Question: which thickness of a film with (101) faces brings the work function of W2B (I4/mcm) to 4.34 eV, within 0.02 eV? Method: LDA in SIESTA 5.4.2. Before these calculations, each structure had been relaxed with PBEsol. No setting other than 3.6, 5.4, 7.2 and 9 Å is open for a run.

The first calculation is done at 5.4 Å. It gives 4.26 eV. The value is below the target. A second run at 7.2 Å is needed to find the direction. It gives 4.34 eV. The search ends here, after two runs. The result is within the tolerance.